Target: a band gap of 0.434 eV for TlSe (I4/mcm), within 0.020 eV. Variable: share of Se replaced by S. Method: optB86b-vdW in VASP 6.6.1. Structures: relaxed with r2SCAN prior to these calculations. The available settings are limited to 25, 50, 75 and 100 %.

First run, at 50 %: 0.351 eV.

The value is too low, and one run does not show the direction. A second run at 75 % gives 0.439 eV.

This is within tolerance. The search ends.

By interpolation, the value 0.434 eV is reached at about 73.6 %.